We look for the biaxial strain in the (0001) plane that gives VGe2Sb (R3m) a mean nearest-neighbour distance of 2.582 Å, within 0.002 Å. Each run is a PBEsol calculation in GPAW 26.7.0. Runs were possible at a fixed set of settings only. These were 0, +1.2, +2.4 and +3.6 %.

We start at 0 %. The result is 2.574 Å.

The search tries +1.2 % next and gets 2.583 Å. The reason for this choice is simple. The value was too low, and stretching a crystal usually moves its atoms apart.

The value is within the tolerance. No further runs are needed.